Which of 11 crystals that contain tin has a maximum zone-centre phonon frequency without LO shift of 799.6 cm⁻¹, within 20.0 cm⁻¹, is determined by calculating the maximum zone-centre phonon frequency without LO shift of one candidate at a time with PBEsol in VASP 6.6.1.

For each candidate, the mean atomic mass is known in advance. The values are as follows.

```
candidate      structure  mean atomic mass (u)
Si3Ge3Sn2           P3m1                 67.45
LuHgSn      half-Heusler                164.76
Sc2CuSn            F-43m                 68.04
Hf2GeSnO8           Cmm2                 56.36
CdSnO3               R-3                 55.82
HfSiSn2O8           Pmmm                 47.67
LiAgSnN2           P-4m2                 52.31
Tl2SnAs2S6           P-3                 79.06
Si3Sn                R3m                 50.74
BaCaSn2O6          Fm-3m                 51.08
ScCoSn              Fmmm                 74.20
```

Among crystals that contain tin, a higher mean atomic mass has in earlier results mostly gone with a lower maximum zone-centre phonon frequency without LO shift, and the choice is made accordingly. For the first candidate, LiAgSnN2, the maximum zone-centre phonon frequency without LO shift comes out as 571.0 cm⁻¹. Since the value falls short of the target, the search moves to a lower mean atomic mass and takes HfSiSn2O8 (47.67 u). Its result is 862.6 cm⁻¹. This is above the target, so a crystal with a higher mean atomic mass is taken next: BaCaSn2O6, with a mean atomic mass of 51.08 u. It gives 789.3 cm⁻¹. The value is within the tolerance of the target, so this is the crystal that was looked for, and three runs were needed.